## Crystals with the zinc-blende structure screened for a target band gap

The aim is to identify, among 14 crystals with the zinc-blende structure, one whose band gap equals 0.561 eV within 0.070 eV. Each candidate is calculated separately in VASP using SCAN. All structures used here were previously relaxed with PBEsol.

The values of the mean atomic mass, known beforehand for all candidates, are given in the table below.

| candidate | mean atomic mass (u) |
|---|---|
| BAs | 42.87 |
| InAs | 94.87 |
| WN | 98.92 |
| CdS | 72.23 |
| SnC | 65.36 |
| InN | 64.41 |
| CdTe | 120.00 |
| ZnSe | 72.18 |
| BeS | 20.54 |
| PtSe | 137.03 |
| SiC | 20.05 |
| GaAs | 72.32 |
| HgS | 116.33 |
| CdSe | 95.69 |

Earlier results for crystals with the zinc-blende structure show that those with a higher mean atomic mass mostly have a smaller band gap. This trend guides the choice of the next candidate.

The initial calculation, for ZnSe, returns 1.853 eV. That is too high, so the next candidate has a higher mean atomic mass: HgS, at 116.33 u. It gives 0.000 eV. Linear estimation from the two latest results points to a mean atomic mass near 102.96 u. The remaining candidate closest to this is WN (98.92 u), for which the result is 0.000 eV. This lies below the target. With its lower mean atomic mass of 72.32 u, GaAs is calculated next and gives 0.574 eV. GaAs meets the target, with 0.574 eV, after four runs.